The goal is to find the biaxial strain in the (001) plane that gives Zn2Cd2TeSe3 (Cm) a mean nearest-neighbour distance of 2.5126 Å, within 0.0020 Å. Calculations with r2SCAN in VASP are used for this. Runs are possible only at the following settings: -4.5, -3, -1.5 and 0 %.

At -1.5 %, the first run gives 2.5376 Å. So far the result is too high. Since stretching a crystal usually moves its atoms apart, the next setting should be -4.5 %. The run with -4.5 % gives 2.5138 Å. The result matches 2.5126 Å within the tolerance. So the search stops after two runs.